Using PBEsol in VASP, we calculate the mean nearest-neighbour distance of 17 crystals that contain calcium one by one until a value of 1.5959 Å, within 0.0600 Å, turns up.

For each candidate, the mean atomic mass is known in advance:

```
candidate,structure,mean atomic mass (u)
CaLa,P4/nmm,89.5
CaZnTe2,R-3m,90.2
CaReBiSb,I4/mmm,139.3
Ca2MgAs2H4O10,P-1,22.0
Ca3TiCoO6,R-3c,29.4
CaMgCr4O8,F-43m,28.6
SrCaZn4Bi4,P2/m,122.5
Ca2Zn5Ni5,P-3m1,58.4
CaHfNi4Si4,C2/m,56.6
SrCaCr2O5,Pmmm,34.6
Ca6MgTl,R-3m,58.6
Ca2ZrTiO6,I4/m,31.5
SrCaTaGaO6,I-4,47.4
SrCaHfTaO6,I-4,58.3
CaMnSeS,R3m,51.5
CaZn2Ga2,P4/nmm,62.1
Ca2GaSn,Amm2,67.1
```

We choose candidates with one rule in mind: in earlier results for crystals that contain calcium, those with a higher mean atomic mass mostly had a larger mean nearest-neighbour distance.

Candidate one: CaZn2Ga2. Result: 2.6261 Å.

The last value is too high. A lower mean atomic mass points to CaMgCr4O8, at 28.6 u, which gives 1.9970 Å.

That result is too high, so a crystal with a lower mean atomic mass comes next: Ca2MgAs2H4O10, whose mean atomic mass is 22.0 u. It gives 1.5579 Å.

That matches the target within the tolerance. This crystal is the one we were looking for.